Goal: a volume per atom of 30.039 Å³ for Sb (R-3m), within 0.020 Å³, by adjusting the strain along [11-20] under uniaxial stress. All runs use PBEsol in VASP. In this workflow I am limited to the settings -2, -1, 0, +1 and +2 %.

Starting at -1 %, I get 29.779 Å³. At this point the result was too low. It is known that stretching a crystal usually gives it more volume, so the next run used 0 % and gave 29.867 Å³.

From the last two runs, a linear estimate gives roughly +2.0 %. I use +2 %, as close as the settings allow, and get 30.034 Å³. With that, the target is met and no further runs are needed.